Among 9 crystals of space group R-3m, one with a refractive index of 2.523 within 0.030 is the goal. We compute the refractive index candidate by candidate with r2SCAN in the unnamed plane-wave code. Earlier calculations give the minimum direct gap of each candidate, as the table below lists.

| candidate | minimum direct gap (eV) |
|---|---|
| Ba2CuO2F | 2.548 |
| MgS2 | 1.431 |
| HfSi5N8 | 2.446 |
| Ba3As2O8 | 5.381 |
| Ba3Ta2O8 | 5.283 |
| Cs2O | 1.872 |
| KBiTe2 | 1.632 |
| InAgS2 | 0.434 |
| AlCuO2 | 2.861 |

The choice follows a trend from earlier results for crystals of space group R-3m: those with a larger minimum direct gap mostly have a lower refractive index. A calculation for HfSi5N8, the first candidate, yields 2.391. That is too low, so the next candidate has a smaller minimum direct gap: Cs2O, at 1.872 eV. It gives 2.011. The result for Cs2O runs against the rule of thumb and moves away from the target. Since the minimum direct gap is not the whole story, the search carries on. Since the value is too low, the search moves to MgS2, whose minimum direct gap is smaller at 1.431 eV. Its result is 2.320. The result falls short of the target. We turn to a crystal with a smaller minimum direct gap, InAgS2 with 0.434 eV, and obtain 2.503. With this result, the search has found the crystal it looks for.